Which of 8 films with (100) faces has a minimum direct gap of 3.0 eV, within 0.1 eV, is determined by calculating the minimum direct gap of one candidate at a time with optB88-vdW in CP2K. The candidates and their mean nearest-neighbour distance, known from earlier calculations, are as follows.

```
candidate         crystal structure    film  mean nearest-neighbour distance (Å)
HfNF(100)                    Pmn2_1   6.6 Å                                1.980
HfSnO4(100)                    Cmmm  13.5 Å                                2.034
ZrO2(100)                  P4_2/nmc   8.9 Å                                2.074
TiO2(100)                  I4_1/amd   3.8 Å                                1.845
NaBF4(100)                     Cmcm   3.4 Å                                1.564
Sc2GeTe2Se2(100)               Imm2   8.5 Å                                2.687
RbAuI3(100)                    C2/m  11.7 Å                                2.904
SrS3(100)                      Aea2   6.7 Å                                2.329
```

For films with (100) faces, earlier results indicate that the minimum direct gap is mostly smaller where the mean nearest-neighbour distance is larger. This trend is used to select the next candidate. The first candidate is RbAuI3(100), with a calculated minimum direct gap of 0.6 eV. As the result lies below the target, SrS3(100) is chosen next for its smaller mean nearest-neighbour distance of 2.329 Å. It yields 1.0 eV. Since the value falls short of the target, the search moves to a smaller mean nearest-neighbour distance and takes HfNF(100) (1.980 Å). Its result is 2.3 eV. Joining the two latest results by a straight line gives a mean nearest-neighbour distance of roughly 1.792 Å for the target. Among those left, TiO2(100), with 1.845 Å, lies nearest. Its result is 3.0 eV. The value is within the tolerance of the target, so this is the crystal that was looked for, and four runs were needed.